Which of 12 crystals of space group Pa-3 has a bulk modulus of 186 GPa, to within 9 GPa? To answer this, the bulk modulus is calculated for one candidate at a time, with r2SCAN in the unnamed plane-wave code. Previous calculations provide the mean nearest-neighbour distance of each candidate, and the table below gathers them together.

```
candidate,mean nearest-neighbour distance (Å)
AlAs,2.4089
FeS2,2.1882
PdTe2,2.7634
NbO2,2.0648
PdSe2,2.4657
RuO2,1.9806
HfO2,2.1065
PtAs2,2.4470
TaO2,2.0617
PtSe2,2.5475
OsS2,2.2840
NiAs2,2.3897
```

The choice is guided by earlier results for crystals of space group Pa-3, in which those with a larger mean nearest-neighbour distance mostly have a lower bulk modulus. For the first candidate, PdSe2, the bulk modulus comes out at 92 GPa. Since the value falls short of the target, the next candidate should have a smaller mean nearest-neighbour distance. This is OsS2, at 2.2840 Å, which yields 210 GPa. From the last two results, a straight line suggests a mean nearest-neighbour distance of about 2.3210 Å. The remaining candidate closest to this is NiAs2 (2.3897 Å), giving 127 GPa. At this point the search stops. To fit, a crystal would need a mean nearest-neighbour distance somewhere between 2.2840 Å and 2.3897 Å, as the rule behind the search and the values obtained so far suggest. None of the untried candidates has a mean nearest-neighbour distance in that interval. The nearest value was 210 GPa, for OsS2.